Target mean nearest-neighbour distance of ScNbPb2O6 (Pmm2) via control of biaxial strain in the (010) plane

This search determines the biaxial strain in the (010) plane that brings the mean nearest-neighbour distance of ScNbPb2O6 (Pmm2) to 2.0544 Å, within 0.0005 Å. Calculations use SevenNet-l3i5 and are performed in SevenNet. Runs are available only at the following settings: -4.5, -3, -1.5 and 0 %.

Starting at 0 %, the result is 2.0593 Å. The current result is too high. It is known that stretching a crystal usually moves its atoms apart. Accordingly, -1.5 % is chosen next. Result: 2.0579 Å. From a linear estimate the target lies at about -5.3 %. At -4.5 %, the nearest available setting, the value is 2.0489 Å. Assuming a linear dependence between the last two runs gives -2.7 %. The closest setting available, -3 %, yields 2.0545 Å. This meets the target within the tolerance, which concludes the search.